On the thickness of a film with (100) faces required for a prescribed mean nearest-neighbour distance of SiO2 (rutile)

For SiO2 (rutile), the thickness of a film with (100) faces is sought that yields a mean nearest-neighbour distance of 1.7227 Å, with a tolerance of 0.0010 Å. Answers are obtained from BKS calculations carried out with LAMMPS 22 Jul 2025. Calculations could be carried out only at 6.3, 8.4, 10.5 and 12.6 Å.

At 10.5 Å, the first result is 1.7161 Å. The result falls short of the target. As the direction of the dependence is not yet known, a further run at 8.4 Å is performed, yielding 1.7067 Å. The result departed further from the target, so 12.6 Å, on the other side, is tried next. It returns 1.7224 Å. This value lies within the tolerance, and the search therefore ends after three runs.

All runs described above are collected in the table below, in chronological order.

| thickness (Å) | mean nearest-neighbour distance (Å) |
|---|---|
| 10.5 | 1.7161 |
| 8.4 | 1.7067 |
| 12.6 | 1.7224 |